The question is at which biaxial strain in the (0001) plane the minimum direct gap of Li2TaNbO6 (R3) reaches 5.505 eV, within 0.004 eV. Calculations with HSE06@PBE in GPAW answer it. The geometries come from a prior relaxation with r2SCAN. Calculations can be performed at 0, +0.8, +1.6 and +2.4 % and at no other setting.

A first run at 0 % gives 5.588 eV. The first run used a setting at one end of the range. Its result was too high. Only settings on one side now remain. The next run uses +1.6 %. It gives 5.543 eV. A linear estimate from the last two runs gives about +2.95 %. The closest setting available is +2.4 %. The run there gives 5.507 eV. The condition is fulfilled. No further runs are needed.